Here I determine the strain along [001] under uniaxial stress at which HgSnTeSe (Pmm2) reaches a Fermi velocity of 7.296 ×10⁵ m/s, within 0.004 ×10⁵ m/s, by calculation with r2SCAN in GPAW. Only the following settings can be computed: -3, -2, -1 and 0 %.

A first run at 0 % yields 7.235 ×10⁵ m/s.

I began with the setting at the end of the range. The value there is too low, so the remaining candidates all lie on one side, and I continue with -1 %, which gives 7.267 ×10⁵ m/s.

A linear estimate from the last two runs puts the target at about -1.9 %. I use the nearest setting, -2 %, and obtain 7.296 ×10⁵ m/s.

This satisfies the tolerance, so no further run is needed.